Task: among 13 crystals that contain scandium, identify one whose Debye temperature is 842.85 K to within 20.00 K. The Debye temperature is obtained with PET-MAD-S 1.6 calculations in UPET, one crystal at a time. The table gives the known mean atomic mass of each candidate.

| candidate | structure | mean atomic mass (u) |
|---|---|---|
| YSc4GaN6 | Cmmm | 35.21 |
| Sc2In2P3F3 | C2 | 46.95 |
| Y2ScInN4 | R-3m | 49.20 |
| Sc2VN3 | P-3m1 | 30.48 |
| Sc3AlGa2N6 | P3m1 | 32.11 |
| ScAuGe | half-Heusler | 104.85 |
| ScInN2 | P4/mmm | 46.95 |
| Sc2ZnPd | Heusler | 65.43 |
| NaSc2AgTeSe3 | Pmmm | 73.16 |
| Y3ScIn4B4N12 | P3m1 | 40.93 |
| Sc5GaN6 | C2/m | 31.55 |
| YScInN3 | Imm2 | 48.45 |
| Sc2CuAg | P4mm | 65.33 |

Earlier results suggest that, for crystals that contain scandium, a higher mean atomic mass usually comes with a lower Debye temperature, so we choose accordingly.

Candidate 1 is YScInN3, with a Debye temperature of 584.51 K.

Too low, so Sc2VN3 is tried next, with its lower mean atomic mass of 30.48 u. Result: 885.70 K.

A straight line through the last two results puts the target at a mean atomic mass of about 33.04 u. Of those left, Sc3AlGa2N6 is nearest (32.11 u) and gives 560.92 K.

Since the value falls short of the target, we choose a lower mean atomic mass: Sc5GaN6 (31.55 u), which gives 831.64 K.

That is close enough to the target, so this crystal is the answer.